Finding the strain along [0001] under uniaxial stress that gives TiNbAlC (P-3m1) the wanted volume per atom

At which strain along [0001] under uniaxial stress does the volume per atom of TiNbAlC (P-3m1) come to 13.65 Å³, within 0.01 Å³? Calculations with PBEsol in VASP answer this. Runs can only be set up at the following settings: -4.5, -3, -1.5 and 0 %.

Starting at 0 %, the result is 13.95 Å³.

So far the result is too high, and it is known that stretching a crystal usually gives it more volume. The search therefore continues with -3 % and obtains 13.74 Å³.

From a linear estimate based on the last two runs, the target lies near -4.3 %. The closest setting we can use is -4.5 %, giving 13.65 Å³.

Since this is within the tolerance, no further runs are needed. In total the search took three runs.